## Identifying, among crystals with the Heusler structure that contain cobalt, a crystal of given volume per atom

The aim is to identify, among 12 crystals with the Heusler structure that contain cobalt, a crystal whose volume per atom is 11.92 Å³ within 0.10 Å³. Candidates are calculated sequentially with PET-OMat-S, using UPET. Known values of the mean atomic mass are available for all candidates and are given in the following table.

| candidate | mean atomic mass (u) |
|---|---|
| CrCo2Ge | 61 |
| Co2AgSn | 86 |
| VGaCo2 | 60 |
| Co2NiGe | 62 |
| MnCo2Ge | 61 |
| MnCo2Sn | 73 |
| MnCo2Si | 50 |
| TiCo2Mo | 65 |
| VCo2Si | 49 |
| Ti2FeCo | 53 |
| CrCo2Si | 49 |
| TiCo2Hg | 92 |

Earlier results show that for crystals with the Heusler structure that contain cobalt the volume per atom is mostly larger when the mean atomic mass is higher. The choice of candidates follows this trend. The first calculation, for CrCo2Si, gives 11.20 Å³. With the value too low, the next choice is VGaCo2, whose mean atomic mass of 60 u is higher. The calculation gives 11.96 Å³. The result agrees with the target of 11.92 Å³ within the tolerance, and this crystal is therefore the one that was sought.